Setting the band gap of GaBP2 (R3m) by biaxial strain in the (0001) plane

This section determines the biaxial strain in the (0001) plane at which GaBP2 (R3m) has a band gap of 0.812 eV, within 0.020 eV, using r2SCAN+rVV10 in VASP 6.6.1. Geometries come from an earlier relaxation with PBE+D3(BJ). Only the following settings are available for the runs: 0, +1, +2 and +3 %.

At 0 %, the first run gives 0.542 eV. A value that is too low, from a first run at an extreme setting, leaves settings on one side only. Next in line was +2 %, which gave 0.804 eV. Since the result falls within the tolerance of the target, the search ends.